Using PET-OMAD-S in UPET, we calculate the basal-plane lattice thermal conductivity at 300 K of 12 crystals that contain arsenic one by one until one comes within 4.00 W/(m K) of 55.12 W/(m K). The mean atomic mass is already known for every candidate, as listed below.

```
candidate	mean atomic mass (u)
GaInAs2 (P-4m2)	83.60
Al6SbAs4P (P3m1)	51.19
AlInAsP (R3m)	61.92
B4Sb3As (I-42m)	60.43
In6SbAs4P (P3m1)	95.11
GaAs (wurtzite)	72.32
Ga5Sb4As (R3m)	91.06
Al3InSb2As2 (P-4m2)	73.64
AlGa2As3 (I-4m2)	65.20
Ga6SbAs4P (P3m1)	72.56
AlB2AsP2 (I-4m2)	30.91
BaMg2As2 (P-3m1)	67.16
```

The choice is guided by a trend seen in earlier results for crystals that contain arsenic: the ones with a higher mean atomic mass mostly have a lower basal-plane lattice thermal conductivity at 300 K.

Our first calculation is for B4Sb3As. The result is 112.95 W/(m K). The result is above the target, so we move to a higher mean atomic mass and try GaInAs2, at 83.60 u. It gives 16.22 W/(m K). A straight line through the last two results puts the target at a mean atomic mass of about 74.28 u. Of the candidates left, Al3InSb2As2 comes nearest (73.64 u), and it gives 20.04 W/(m K). The result is below the target, so we move to a lower mean atomic mass and try AlInAsP, at 61.92 u. It gives 30.92 W/(m K). The search ends here. From the numbers so far and the rule guiding the search, the crystal we want needs a mean atomic mass somewhere between 60.43 u and 61.92 u. None of the candidates still untested falls in that range, so we are stopping. The best we saw was AlInAsP, with 30.92 W/(m K).